Here the density of HgSiPN (P3m1) should come out at 6.452 g/cm³, within 0.005 g/cm³. The unknown is the strain along [11-20] under uniaxial stress. We search for it with PBE runs in VASP. Only a fixed set of settings is allowed: -1.5, -0.75, 0, +0.75 and +1.5 %.

The first run is at 0 %. It gives 6.401 g/cm³. So far the value is too low. Since stretching a crystal usually lowers its density, the search moves to -0.75 %. The result is 6.426 g/cm³. A linear estimate from the last two points puts the target near -1.53 %. We run at -1.5 %, the closest setting on offer, and get 6.453 g/cm³. The target is met, so the search finishes.

For reference, the runs are set out below in the order in which they were done.

```
strain (%)  density (g/cm³)
0                     6.401
-0.75                 6.426
-1.5                  6.453
```